This section asks what strain along [110] under uniaxial stress brings the density of InAg3 (Cu3Au type) to 10.241 g/cm³. A tolerance of 0.004 g/cm³ applies, and the calculations use PBEsol in GPAW 26.7.0. Calculations are available only at -1.2, 0, +1.2 and +2.4 %.

The initial run is made at 0 % and gives 10.301 g/cm³.
So far the value is too high. The relevant fact is that stretching a crystal usually lowers its density. Accordingly, +1.2 % is tried next. Its result is 10.274 g/cm³.
The last two runs define a straight line that meets the target at roughly +2.7 %. The setting +2.4 % lies closest to this. It gives 10.244 g/cm³.
With this value the target is reached within the tolerance. The search is complete.